This experiment determines, with PBEsol+D3(BJ)-ATM in the unnamed code, the share of Hg replaced by Zn at which HgTe (zinc blende) has a lattice parameter a within 0.0200 Å of 6.4450 Å. No setting other than 0, 25, 50, 75 and 100 % can be used in the runs.

Run 1, at 25 %, gives 6.3272 Å. Below target, direction unknown. Second run at 75 %: 6.1080 Å.

Wrong direction. A run on the opposite side, at 0 %, returns 6.4383 Å. This is within the tolerance, and the search ends.